**Looking through crystals that contain vanadium for a given formation energy**

I am looking for a crystal among 14 crystals that contain vanadium whose formation energy is -2.02 eV/atom, within 0.08 eV/atom. Each candidate is calculated in turn with PBE in GPAW.

Earlier calculations already give the mean nearest-neighbour distance for every candidate. These values are collected in the following table.

| candidate | structure | mean nearest-neighbour distance (Å) |
|---|---|---|
| NbV2Al | Ama2 | 2.52 |
| VWO5 | I4mm | 1.84 |
| YVCoAg | Amm2 | 2.48 |
| VNi3Si8 | Cmmm | 2.36 |
| Hf2TaVC2 | Cm | 2.16 |
| V2Zn2O7 | C2/m | 1.77 |
| TaV4 | C2/m | 2.56 |
| ScVAl2Sb2 | F222 | 2.79 |
| VSi | Pnma | 2.43 |
| TaVC | P3m1 | 2.10 |
| TiVSi3Ge | C2 | 2.53 |
| TaVRe2 | P2/m | 2.67 |
| VMoC | I-4m2 | 2.01 |
| NbVO4 | Imm2 | 1.88 |

For crystals that contain vanadium, those whose mean nearest-neighbour distance is larger have mostly had a formation energy that is higher as well, according to earlier results. That guides which candidate comes next.

The calculation for NbV2Al, the first candidate, gives -0.13 eV/atom. Since the value is too high, a smaller mean nearest-neighbour distance is needed. V2Zn2O7 has 1.77 Å and gives -1.97 eV/atom. The search is complete after two runs, since this crystal is the one that was looked for.